Which biaxial strain in the (001) plane brings LaMnAu2 (P4/mmm) to the desired Fermi velocity

Using PBE in FLEUR, I searched for the biaxial strain in the (001) plane at which the Fermi velocity of LaMnAu2 (P4/mmm) equals 4.27 ×10⁵ m/s, within a tolerance of 0.02 ×10⁵ m/s. Before these calculations, the structures were relaxed with PBEsol. Please keep in mind that the runs are restricted to -1, 0, +1 and +2 %.

The calculation at 0 %, the first of the series, gave 4.42 ×10⁵ m/s. Since the value was too high and the direction was not yet known, I made a second run at +2 %, obtaining 4.10 ×10⁵ m/s.

A linear estimate from the last two runs places the target at about +0.9 %. I ran the nearest available setting, +1 %, and obtained 4.26 ×10⁵ m/s. As this is within the tolerance, no further runs were needed. The search took three runs in total.

Below is a table of all the runs mentioned, kept in their original order.

| strain (%) | mean Fermi velocity (×10⁵ m/s) |
|---|---|
| 0 | 4.42 |
| 2 | 4.10 |
| 1 | 4.26 |